We search 13 crystals that contain silicon for a band gap of 4.80 eV, within 0.20 eV, calculating one candidate at a time with B3LYP in VASP 6.6.1. All structures had been relaxed with PBEsol before the properties were calculated with a different method.

Each candidate's mean atomic mass is known already. These values are listed below.

```
candidate	mean atomic mass (u)
Si3GeO8 (C2)	23.7
GeSiC2 (P6_3mc)	31.2
ZrSi4GeN8 (F-43m)	27.7
Si4GeSnO12 (C2)	27.5
Si4GePbN8 (F-43m)	36.0
OsSi (P2_13)	109.2
ZrSiO4 (I4_1/amd)	30.6
Si2GeO6 (C222)	25.0
TiSiC2 (P3m1)	25.0
HfSiO4 (F-43m)	45.1
SiPbC2 (P6_3mc)	64.8
SiGe (P-3m1)	50.4
Si2GeN4 (Pm)	26.4
```

Among crystals that contain silicon, a higher mean atomic mass has mostly gone together with a smaller band gap in earlier results. This trend, which we apply only within crystals that contain silicon, guides our choice. GeSiC2 is calculated first, and its band gap is 3.89 eV. That is too low, so the next candidate should have a lower mean atomic mass: Si3GeO8, with 23.7 u, which gives 6.94 eV. The linear estimate from the last two results is a mean atomic mass of roughly 29.0 u. Among those left, ZrSi4GeN8, at 27.7 u, is nearest, and its calculation gives 4.77 eV. We have therefore found the crystal in question and can stop here.